The target is a band gap of 1.239 eV, within 0.100 eV, among 14 crystals of space group Pm. Calculations with PBEsol+D3(BJ) in GPAW 26.7.0 were done for one candidate at a time. The geometries come from an earlier relaxation with r2SCAN.

The following table lists the known mean atomic mass of each candidate.

```
candidate	mean atomic mass (u)
Si3Ge3N8	29.59
BiSb2As5Te6	113.77
Zn5HgSe6	83.44
Al4Sb2AsP	57.17
ZnCd3S4	66.36
MgZn3O4	35.56
ZnPb3SeS3	107.77
Zn5HgTe6	107.76
SiGe5N8	35.95
Sb3As5Te6	107.53
Zn5HgS6	59.99
In4Sb2AsP	101.09
ZnCd3TeSe2S	90.03
Al2Tl2SbAsP2	90.17
```

Among crystals of space group Pm, previous results show that the band gap is mostly smaller where the mean atomic mass is higher, so the choice was guided by the mean atomic mass.

The search started with In4Sb2AsP, giving a band gap of 0.000 eV. As this is too low, a crystal with a lower mean atomic mass was needed, and ZnCd3S4, at 66.36 u, gives 1.114 eV. The last two results give a linear estimate of about 62.46 u for the mean atomic mass. Among those left, Zn5HgS6 comes nearest at 59.99 u, and its result is 1.232 eV. The result is within the tolerance of the target, which means this is the crystal being looked for. The search took three runs.